Which biaxial strain in the (001) plane brings TaSiSnC (Pmm2) to the wanted Fermi velocity

At which biaxial strain in the (001) plane does TaSiSnC (Pmm2) reach a Fermi velocity of 3.85 ×10⁵ m/s, within 0.03 ×10⁵ m/s? I worked this out with PBE calculations in CP2K 2026.2. The setup allows runs at -2.4, -1.6, -0.8 and 0 %, but not at any other setting.

Starting at 0 %, the calculation gave 3.46 ×10⁵ m/s. Because the starting run was at the edge of the settings and fell short, the candidates narrowed to one side. Running -0.8 % gave 3.66 ×10⁵ m/s. The last two runs, joined by a straight line, point to roughly -1.56 %. I used -1.6 %, the closest available, and it gave 3.87 ×10⁵ m/s. The target is met at -1.6 %, with 3.87 ×10⁵ m/s, and the search took three runs.